Find one of 8 crystals that contain silver whose formation energy is −0.7485 eV/atom, within 0.0900 eV/atom. You compute the candidates one after another using vdW-DF-cx in SIESTA.

The following table shows, for each candidate, the mean nearest-neighbour distance that earlier calculations report.

<table>
<tr><th>candidate</th><th>mean nearest-neighbour distance (Å)</th></tr>
<tr><td>CoAgBi4 (P2_1/c)</td><td>2.63</td></tr>
<tr><td>AgAuPd2 (C2/m)</td><td>2.81</td></tr>
<tr><td>RbK2Cr2AgO8 (P-3m1)</td><td>1.94</td></tr>
<tr><td>LaYAg2W4O16 (C2)</td><td>1.93</td></tr>
<tr><td>AgSiF6 (P-1)</td><td>1.78</td></tr>
<tr><td>HfAg2SnO4 (Cm)</td><td>2.22</td></tr>
<tr><td>Ag5Au4Sn3 (P3m1)</td><td>2.89</td></tr>
<tr><td>NiAgPdSn (Amm2)</td><td>2.67</td></tr>
</table>

Earlier results for crystals that contain silver show that a larger mean nearest-neighbour distance mostly goes with a higher formation energy. We use this to choose the next candidate.

1. You start with LaYAg2W4O16, which gives −2.4397 eV/atom.
2. The value is too low. Next is CoAgBi4, whose mean nearest-neighbour distance of 2.63 Å is larger, and the result is 0.1825 eV/atom.
3. That is too high, so the next candidate has a smaller mean nearest-neighbour distance: HfAg2SnO4, with 2.22 Å. It gives −1.6791 eV/atom.

None of the untried candidates has a mean nearest-neighbour distance between 2.22 Å and 2.63 Å, the range that the results and the search rule point to. The search therefore ends without a match after three runs. The closest value comes from HfAg2SnO4: −1.6791 eV/atom.